Density of Cu3AuSn4 (Pmma) as a function of biaxial strain in the (001) plane

For Cu3AuSn4 (Pmma), we searched for the biaxial strain in the (001) plane at which the density equals 9.338 g/cm³ to within 0.020 g/cm³, using PBEsol as implemented in VASP 6.6.1. Only the settings -2, -1, 0, +1 and +2 % are accessible in these calculations.

We started at 0 %, which gives 9.190 g/cm³. At this point the value is too low. It is known that stretching a crystal usually lowers its density. Following this, we chose -1 %, which gives 9.276 g/cm³.

Fitting a straight line to the last two points gives an estimate of about -1.7 %. The next run is at the nearest available setting, -2 %, and gives 9.333 g/cm³. The result falls within the tolerance, which completes the search after three runs.